Which of 12 crystals of space group Pmmm has a Young's modulus of 216 GPa, within 6 GPa? To find out, the Young's modulus is calculated with PET-OMat-S in UPET 0.3.1 for one candidate at a time.

Values of the mean nearest-neighbour distance, known from earlier calculations, are available for all candidates and are gathered below.

```
candidate  mean nearest-neighbour distance (Å)
FeNi5                                     2.48
Nb3Al5                                    2.75
YSc2AlN4                                  2.19
NbCoNiIr                                  2.64
YSc2InN4                                  2.32
YSc2GaN4                                  2.23
CsLaSi4                                   2.73
AlCoNiIr                                  2.57
Mn2CoNi                                   2.42
Mn3Co2Ni7                                 2.51
MnNi2Pt                                   2.58
MnFeNi2                                   2.51
```

Previous results for crystals of space group Pmmm indicate that a larger mean nearest-neighbour distance mostly comes with a lower Young's modulus. Candidates are chosen with this in mind.

For MnNi2Pt, the first candidate, the calculation gives 196 GPa.

Since the value falls short of the target, the search moves to Mn3Co2Ni7, whose mean nearest-neighbour distance of 2.51 Å is smaller. Its result is 220 GPa.

Here the target of 216 GPa is met, and the crystal in question has been found after two runs.